Here is how I found the share of Cl replaced by I at which LiCl (rock salt) has a lattice parameter a of 6.049 Å, to within 0.040 Å. All runs were done with PBE in VASP. Bear in mind that the calculations can be set up at 0, 25, 50, 75 and 100 % and at no other settings.

To begin with I tried 25 %, which gave 5.434 Å.
It was too low, and without a second point I had no idea which way to go, so I ran 75 % as well, giving 5.860 Å.
On a straight line through the previous two points the target falls at about 97 %. Taking the nearest setting, 100 %, gave 6.023 Å.
Since this lies within the tolerance, the search was complete after three runs.